To locate the biaxial strain in the (0001) plane at which LiC6 (P6/mmm) attains a strain normal to the plane of −0.38 % within 0.08 %, we performed GFN1-xTB calculations in tblite at several settings. Runs are available at -3, -1.5, +1.5 and +3 % and at no other setting.

The first run, at −3 %, gives 0.85 %. As the current result is too high and a crystal that is stretched in a plane usually gets thinner across it, the search continues on the side this indicates, with +1.5 %. That run gives −0.39 %. The result therefore agrees with the target of −0.38 % within the tolerance, and no further runs are needed.